# Determination of the biaxial strain in the (10-10) plane that gives Ta2CS (R-3m) a specified mean nearest-neighbour distance

This memo describes a search for the biaxial strain in the (10-10) plane at which Ta2CS (R-3m) has a mean nearest-neighbour distance of 2.2735 Å, with a tolerance of 0.0020 Å. The calculations use PBEsol in VASP 6.6.1. Only the following settings can be evaluated: -3.6, -2.4, -1.2 and 0 %.

At 0 %, the initial run gives 2.2890 Å.

The value so far is too high. Since stretching a crystal usually moves its atoms apart, the next run uses −1.2 %, which gives 2.2739 Å. The result is close enough to the target, and the search stops after two runs.